**On the biaxial strain in the (0001) plane required for a given band gap in AlGa3O6 (R3)**

At which biaxial strain in the (0001) plane does the band gap of AlGa3O6 (R3) reach 4.17 eV, within 0.03 eV? This was determined by LAK calculations in VASP 6.6.1. Structural relaxation was carried out beforehand with PBE, and the resulting structures were used without further change. The setting may take the values -1, 0, +1 and +2 % and no others.

Starting at 0 %, the calculation returns 4.02 eV. Being below the target, the first value does not by itself indicate how to proceed, so +1 % is tried next and gives 3.83 eV.

A straight line through the last two runs reaches the target at about −0.8 %. The nearest available setting, −1 %, gives 4.18 eV. The result is within the tolerance, so no further runs are needed. The search required three runs in total.